This search goes through 10 crystals that contain silicon looking for a volume per atom of 9.262 Å³ within 0.500 Å³. The volume per atom of each candidate comes from a separate PBEsol calculation in VASP 6.6.1. We already have the mean atomic mass of all candidates. Here it is:

```
candidate,structure,mean atomic mass (u)
SiTe2,I-42d,94.43
Zr2NiPtSi4,Pm,68.57
CoNiPd2Si4,P4mm,55.35
ZrSi5Ge6,Pmm2,55.62
MgSiSeC,R3m,35.84
VCoSi2,P2_1,41.51
WSi2,P6_222,80.00
TiWSi2O8,Pmm2,34.66
Co2PdSi6,Immm,43.64
HfSi2GeO8,Pmmm,36.27
```

Earlier results for crystals that contain silicon show that those with a higher mean atomic mass mostly have a larger volume per atom. This guides which candidate to try next.

First up is SiTe2. The calculation gives a volume per atom of 32.365 Å³. The result is above the target. Next is TiWSi2O8, whose mean atomic mass is lower at 34.66 u, and it comes out at 9.305 Å³. This is the crystal we were looking for, and the search ends here.